Calculations with optB88-vdW, run in SIESTA, are used here to find the strain along [0001] under uniaxial stress that brings the density of Ba2TaBiO6 (R-3) to 7.844 g/cm³ within 0.005 g/cm³. The calculations can only be run at a fixed set of settings: -1, 0, +1 and +2 %.

At 0 %, the starting point, the result is 7.808 g/cm³. It is well established that stretching a crystal usually lowers its density. Given that the current value is too low, −1 % is the natural next choice, and it yields 7.844 g/cm³. This lands close enough to the target of 7.844 g/cm³, and the search stops there.